The target is a mean nearest-neighbour distance of 1.922 Å ± 0.001 Å for TiSi2C3 (I-4m2). The required biaxial strain in the (001) plane is found from PBEsol runs in Quantum ESPRESSO 7.5. The accessible settings are restricted to 0, +1, +2 and +3 %.

We begin at 0 % and obtain 1.914 Å. The value is too low. Since stretching a crystal usually moves its atoms apart, the next setting is +2 %, which gives 1.929 Å. From a straight line through the last two points, the target lies near +1.1 %. The run at +1 %, closest to it, yields 1.922 Å. This is within tolerance, and the search ends.

Runs are summarized below in the sequence in which they were carried out.

```
strain (%)  mean nearest-neighbour distance (Å)
0                                         1.914
2                                         1.929
1                                         1.922
```